Goal: among 10 point defects in crystals that contain indium, a crystal with a defect formation energy of 3.598 eV (within 0.200 eV). Each candidate was run singly with PET-OMat-S+D3(BJ) in UPET.

For each candidate the outward shift of the neighbours had been calculated before. The table gives these values.

| candidate | crystal structure | defect | mean outward shift of neighbours (Å) |
|---|---|---|---|
| GaInSe2 | – | Se vacancy (next to 3 In), sheet, cell of 35 atoms | -0.30 |
| Al2InN3 | Cm | N vacancy (site 3 of 6), cell of 35 atoms | 0.01 |
| Ga2InAsP2 | Cm | As vacancy, cell of 35 atoms | -0.16 |
| GaIn3Se4 | P3m1 | Ga vacancy (site 2 of 2), cell of 47 atoms | -0.57 |
| ScAl2InO6 | R3 | In vacancy, cell of 39 atoms | 0.13 |
| Ga3InSe4 | P3m1 | Ga vacancy (site 1 of 3), −1% biaxial strain in the (0001) plane, cell of 31 atoms | -0.47 |
| Sc3InN4 | Cmmm | Sc vacancy (site 1 of 2), cell of 31 atoms | 0.15 |
| AlIn5N6 | P3m1 | In vacancy (site 1 of 5), cell of 35 atoms | 0.15 |
| In4TeSe2S | R3m | Se-on-Te antisite, cell of 32 atoms | -0.05 |
| Al2InB5N8 | I-4m2 | In-on-Al antisite, cell of 32 atoms | 0.17 |

For point defects in crystals that contain indium, earlier results showed outward shift of the neighbours and defect formation energy rising together: where the outward shift of the neighbours was larger, the defect formation energy was mostly higher as well. The candidates were chosen accordingly.

Started with the Se-on-Te antisite in In4TeSe2S, which gave -0.565 eV.

Since the value was too low, the next candidate needed a larger outward shift of the neighbours. The In-on-Al antisite in Al2InB5N8, at 0.17 Å, was run and gave 4.932 eV.

Fitting a straight line to the last two results pointed to an outward shift of the neighbours of about 0.12 Å. Next was the In vacancy in ScAl2InO6, with 0.13 Å, the nearest available. Result: 7.294 eV.

Contrary to the guide, the In vacancy in ScAl2InO6 gave a result further from the target, which showed that the outward shift of the neighbours was not all that counted. Search continued. Since the value was too high, the next candidate needed a smaller outward shift of the neighbours. The N vacancy in Al2InN3, at 0.01 Å, was run and gave 3.667 eV.

The value fell within the tolerance, so the search ended with this crystal.